**The volume per atom across crystals that contain tellurium and the choice of a candidate**

The aim of this numerical experiment is to find, among 15 crystals that contain tellurium, one whose volume per atom is 33.354 Å³ within 0.400 Å³. The volume per atom is calculated with PBE+D4 in CP2K, one candidate at a time.

For every candidate the mean atomic mass is known in advance, and it is given in the table below.

| candidate | structure | mean atomic mass (u) |
|---|---|---|
| Li4Te6CO | P-62m | 68.4 |
| Zn8Te4SeS3 | I-4m2 | 75.5 |
| Ga2In2TeSe3 | P3m1 | 91.7 |
| Sb2TeSe2 | R-3m | 105.8 |
| CdTe | rock salt | 120.0 |
| Bi4Te2Se3S | C2/m | 136.0 |
| Bi3Te2O | P-3m1 | 149.7 |
| HgCdTe2 | P-4m2 | 142.1 |
| Hg4Te3Se | P-43m | 158.0 |
| Cd10Te8SeS | Pm | 112.8 |
| Bi2Sb2Te3Se3 | Pm | 128.1 |
| Te5Se | C2 | 119.5 |
| Bi3SbTe6 | Cm | 151.4 |
| ZnCdTe2 | P-4m2 | 108.2 |
| As2Te2Se | R-3m | 96.8 |

Earlier results for crystals that contain tellurium show that those with a higher mean atomic mass mostly also have a larger volume per atom, and this guides the choice of the next candidate. We begin with Hg4Te3Se, and the calculation gives 34.154 Å³. This is too high, so the next candidate should have a lower mean atomic mass. We choose Bi3Te2O, whose mean atomic mass is 149.7 u, and obtain 28.158 Å³. The straight line through the last two results hits the target near 156.9 u in mean atomic mass. Of the crystals left, Bi3SbTe6 is nearest, with 151.4 u. It comes out at 33.493 Å³. That agrees with the target of 33.354 Å³ closely enough, so this is the crystal in question, and the search stops.